## Finding the strain along [001] under uniaxial stress at which Hf3NbO8 (Cmmm) reaches a wanted density

At which strain along [001] under uniaxial stress does the density of Hf3NbO8 (Cmmm) reach 9.723 g/cm³, within 0.005 g/cm³? We answer this with MACE-MPA-0 calculations in MACE. Runs can be performed at -2, -1, 0, +1 and +2 %, but not at any intermediate setting.

Our first run is at 0 % and gives 9.678 g/cm³. So far the value is too low. We know that stretching a crystal usually lowers its density, so the search continues with -1 % and obtains 9.702 g/cm³.

Drawing a straight line through the latest two points puts the target near -1.9 %. At -2 %, the closest setting, the result is 9.722 g/cm³. This matches the target of 9.723 g/cm³ within the tolerance, so the search ends.